For ScIn3B3 (R3m), find the biaxial strain in the (0001) plane that gives a mean nearest-neighbour distance of 2.032 Å, within 0.002 Å. Method PBEsol, program GPAW 26.7.0. Only 0, +1.5, +3 and +4.5 % are available as settings.

At 0 % the result is 2.017 Å. So far the value is too low. It is known that stretching a crystal usually moves its atoms apart, so the next run uses +1.5 % and gives 2.031 Å. This is within tolerance, and the search ends after two runs.